### Screening crystals of space group P3m1 that contain nitrogen for a target minimum direct gap

Here the candidates are 9 crystals of space group P3m1 that contain nitrogen, and the target is a minimum direct gap of 1.4 eV within 0.1 eV. We compute it with optB88-vdW in CP2K 2026.2 for one crystal at a time. We did not relax the structures again, since they had already been relaxed with PBE. Below is the mean atomic mass of each candidate, known before the search starts.

```
candidate  mean atomic mass (u)
YAl4BN6                      24
AlGaBN3                      25
ScAl4BN6                     21
AlGaB2N4                     22
Al4GaBN6                     23
B2PN                         17
GaInBN3                      40
AlGaIn2N4                    48
ScGaBN3                      28
```

For crystals of space group P3m1 that contain nitrogen, earlier results suggest a simple rule: a higher mean atomic mass usually means a smaller minimum direct gap. We let this rule steer the search.

We start with AlGaBN3 and obtain 3.2 eV.

The value exceeds the target. Next is GaInBN3, with a higher mean atomic mass, namely 40 u. The calculation gives 0.8 eV.

With the value too low, the next choice is ScGaBN3, which has a lower mean atomic mass of 28 u and gives 2.4 eV.

After three runs, we can close the search without a hit. The results and the guiding rule place the wanted mean atomic mass between 28 u and 40 u, and no remaining candidate lies there. The nearest value we found belongs to GaInBN3, with 0.8 eV.